The task is to pick, from 12 crystals of space group Cmc2_1, a crystal whose band gap is 1.010 eV, within 0.100 eV. The band gap is computed with r2SCAN in the unnamed code, one candidate after another. For each candidate we already have the mean nearest-neighbour distance from earlier calculations:

\begin{tabular}{lr}
\hline
candidate & mean nearest-neighbour distance (Å) \\
\hline
Ga3AsN2 & 2.05 \\
LaTaTe4 & 2.84 \\
TaZn2N3 & 1.96 \\
Ag2GeS3 & 2.31 \\
Ga3PN2 & 2.03 \\
Ga3SbN2 & 2.10 \\
La2Ti2O7 & 1.98 \\
Ti2N2O & 1.85 \\
Cu2GeSe2S & 2.30 \\
LaTaO4 & 2.02 \\
Al3As2P & 2.40 \\
HC2N3 & 1.31 \\
\hline
\end{tabular}

For crystals of space group Cmc2_1, earlier results show that those with a larger mean nearest-neighbour distance mostly have a smaller band gap. That helps decide which candidate to try next.

For the first calculation I took HC2N3. The result is 4.991 eV. Too high, so the next choice is Cu2GeSe2S, whose mean nearest-neighbour distance is larger at 2.30 Å. The result is 0.305 eV. Fitting a straight line to the last two results suggests a mean nearest-neighbour distance of about 2.15 Å. Among the remaining candidates, Ga3SbN2 (2.10 Å) is nearest, and it gives 1.036 eV. So this is the one, and the search ends after three runs.